Calculations with PBEsol in SIESTA were used to find at which biaxial strain in the (0001) plane the band gap of SiSnC2 (P3m1) came to 0.75 eV, within 0.01 eV. The crystal structures had been relaxed beforehand with PBE. The runs were restricted to the following settings: -2.4, -1.2, 0, +1.2 and +2.4 %.

A first calculation at +1.2 % yielded 1.01 eV. With the result too high and no direction yet known, the next run was placed at −1.2 %. It gave 0.89 eV.

The last step had gone the right way but not far enough, so the next run was made further on, at −2.4 %. It gave 0.76 eV. The result lay within the tolerance around the target of 0.75 eV, so no further run was made.